### Search among boron vacancies for a given defect formation energy

Task: find which of 12 boron vacancies has a defect formation energy of 1.869 eV, within 0.090 eV. The defect formation energy is calculated for one candidate at a time with r2SCAN in VASP.

From earlier calculations, the candidates have the following values of outward shift of the neighbours:

```json
[
  {"candidate": "Fe2B", "crystal structure": "I4/mcm", "defect": "B vacancy, cell of 23 atoms", "mean outward shift of neighbours (Å)": 0.0},
  {"candidate": "VB2", "crystal structure": "P6/mmm", "defect": "B vacancy, cell of 23 atoms", "mean outward shift of neighbours (Å)": 0.0},
  {"candidate": "NaPt3B", "crystal structure": "P6/mmm", "defect": "B vacancy, cell of 29 atoms", "mean outward shift of neighbours (Å)": 0.0},
  {"candidate": "MnB2", "crystal structure": "P6/mmm", "defect": "B vacancy, cell of 23 atoms", "mean outward shift of neighbours (Å)": 0.0},
  {"candidate": "MoB2", "crystal structure": "R-3m", "defect": "B vacancy (site 1 of 2), cell of 23 atoms", "mean outward shift of neighbours (Å)": 0.1},
  {"candidate": "LaAl2Ru2B", "crystal structure": "P4/mmm", "defect": "B vacancy, cell of 23 atoms", "mean outward shift of neighbours (Å)": 0.1},
  {"candidate": "GaB5As6", "crystal structure": "Pmm2", "defect": "B vacancy (site 3 of 3), cell of 23 atoms", "mean outward shift of neighbours (Å)": 0.1},
  {"candidate": "RhB", "crystal structure": "NiAs type", "defect": "B vacancy, cell of 31 atoms", "mean outward shift of neighbours (Å)": 0.0},
  {"candidate": "NiB", "crystal structure": "Cmcm", "defect": "B vacancy, cell of 23 atoms", "mean outward shift of neighbours (Å)": 0.0},
  {"candidate": "B2AsP", "crystal structure": "P-4m2", "defect": "B vacancy, cell of 31 atoms", "mean outward shift of neighbours (Å)": 0.0},
  {"candidate": "GaB2As3", "crystal structure": "Imm2", "defect": "B vacancy, cell of 29 atoms", "mean outward shift of neighbours (Å)": 0.0},
  {"candidate": "YSc3B8", "crystal structure": "P6/mmm", "defect": "B vacancy (site 2 of 2), cell of 23 atoms", "mean outward shift of neighbours (Å)": 0.2}
]
```

The choice is guided by earlier results for boron vacancies: a larger outward shift of the neighbours there mostly comes with a higher defect formation energy. The search starts with the B vacancy in VB2, whose defect formation energy comes out as 0.880 eV. Since the value is too low, the next candidate is the B vacancy in LaAl2Ru2B, whose outward shift of the neighbours is larger (0.1 Å). Result: 1.932 eV. The crystal therefore meets the target 1.869 eV, which completes the search.